The question here is which of 14 crystals that contain cobalt has a formation energy of -0.2625 eV/atom, within 0.0200 eV/atom, where the formation energy is calculated with PBE in GPAW one candidate at a time.

Earlier calculations already give the mean nearest-neighbour distance of each candidate, as listed in the table below.

```
candidate      structure  mean nearest-neighbour distance (Å)
AlCo                Imma                                 2.46
CoAuAs2S2           P2_1                                 2.37
CoNiPd2Si2Ge2         Pm                                 2.39
Ti2Co3Si3Ge         Amm2                                 2.39
Fe2CoCu             Pmmm                                 2.50
CoNi2Sn            F-43m                                 2.57
Fe5CoTe6           P-3m1                                 2.60
CoNiSi4           P4/nmm                                 2.32
FeCoPd2            I-4m2                                 2.68
Fe2CoAg             Pmmm                                 2.49
HfCo2RhIr3As4       Amm2                                 2.46
CoCuAs2P2            P-1                                 2.29
AlCo           CsCl type                                 2.47
Mn2CoPd           P4/mmm                                 2.56
```

The choice is guided by a pattern seen in earlier results for crystals that contain cobalt: a larger mean nearest-neighbour distance mostly comes with a higher formation energy.

The first candidate is CoNiPd2Si2Ge2, and its formation energy comes out as -0.3905 eV/atom. Below target. The next choice is AlCo (Imma), with a larger mean nearest-neighbour distance of 2.46 Å. Its result is -0.2697 eV/atom. This crystal meets the tolerance, and the search closes after two runs.